To find out which thickness of a film with (110) faces brought the mean nearest-neighbour distance of InAgSe2 (I-42d) to 2.585 Å (within 0.001 Å), I did a series of calculations in the unnamed plane-wave code with PBE. Only the settings 6.6, 8.8, 10.9 and 13.1 Å were available for runs, so I could not check anything in between.

At 13.1 Å, the first result was 2.610 Å. The result from the first run, made at an end setting, was too high. Because no setting existed past that end, the search could only continue in one direction, and 10.9 Å gave 2.602 Å. The result had moved toward the target without reaching it, so I pushed on to 8.8 Å and got 2.590 Å. The step was in the right direction but too small. Going further to 6.6 Å gave 2.584 Å. That was within the tolerance of the target, so the search stopped there.